To find the biaxial strain in the (0001) plane at which the mean nearest-neighbour distance of AlN (wurtzite) comes to 1.905 Å (within 0.001 Å), I did a series of PBEsol calculations with Quantum ESPRESSO 7.5. Keep in mind that the calculations can only be done at -1, -0.5, 0, +0.5 and +1 %.

At 0 %, the first result was 1.893 Å.

With the current value too low, and given that stretching a crystal usually moves its atoms apart, the sensible next step was +1 %. It produced 1.904 Å. That was close enough, so the search ended after two runs.